This memo tracks a search through 10 crystals of space group P4/mmm for a mean nearest-neighbour distance of 2.876 Å, within 0.020 Å. Each candidate is run separately with AM05 in VASP.

For reference, the known values of mean atomic mass are:

| candidate | mean atomic mass (u) |
|---|---|
| Y3Zn2Cu | 76.8 |
| In2Au | 142.2 |
| Al2CoNi | 42.9 |
| CoRuSi4 | 45.4 |
| AlCu2W | 84.5 |
| ZrHfCN | 73.9 |
| MnPd | 80.7 |
| Pt2SiGe | 122.7 |
| Al5CoW2 | 70.2 |
| ZnCdO2 | 52.4 |

Earlier work on crystals of space group P4/mmm gives a useful rule of thumb: higher mean atomic mass, mostly larger mean nearest-neighbour distance. That is what steers the next pick. For the first candidate, CoRuSi4, the mean nearest-neighbour distance is 2.313 Å. We fell short, so the next pick has a higher mean atomic mass. That is Pt2SiGe, with 122.7 u, giving 2.627 Å. The result is below target, so a higher mean atomic mass is called for. In2Au has 142.2 u and comes out at 2.869 Å. This is the crystal we were looking for, so the search stops after three runs.